The target is a minimum direct gap of 1.140 eV for W3MoS8 (P-6m2), with a tolerance of 0.020 eV. We vary the biaxial strain in the (0001) plane and calculate each setting with r2SCAN+rVV10 in VASP. All structures used here were first relaxed with PBE+D3(BJ). Keep in mind that calculations can be run only at 0, +1.5, +3 and +4.5 %, so the answer has to be one of these settings.

At 0 %, the first calculation gives 1.605 eV. Because the first run already sat at the end of the range and came out too high, every remaining setting lies on one side of it. We therefore continued with +1.5 % and obtained 1.430 eV. Following a straight line through the last two runs leads to roughly +4.0 %. The closest available setting, +4.5 %, yields 1.143 eV. With 1.143 eV at +4.5 %, the target is met after three runs.